# Finding the thickness of a film with (11-20) faces that gives CuAg (R-3m) a target mean nearest-neighbour distance

Target: a mean nearest-neighbour distance of 2.567 Å ± 0.001 Å for CuAg (R-3m). The setting varied is thickness of a film with (11-20) faces, and each run is a PET-OMAD-S calculation in UPET. The available settings are limited to 5.5, 6.9, 8.3 and 9.6 Å.

The search begins at 9.6 Å, which yields 2.580 Å.

The first run used a setting at one end of the available range, and its value was too high. Only settings on one side therefore remain, and the next is 8.3 Å, which gives 2.567 Å. This meets the target within the tolerance, and the search finished after two runs.